For La3NbO7 (Cmcm), we search for the share of La replaced by Y that gives a lattice parameter b of 7.135 Å, with a tolerance of 0.010 Å. The calculations use LDA in GPAW. Calculations are limited to this set: 0, 33.3, 50, 83.3 and 100 %.

The first run, at 50 %, gives 7.284 Å. Since the value is too high and one run gives no direction, we try 100 % next, which gives 7.133 Å. The result lies within the tolerance, which completes the search. Between the runs, an interpolation puts exactly 7.135 Å at roughly 99.3 %.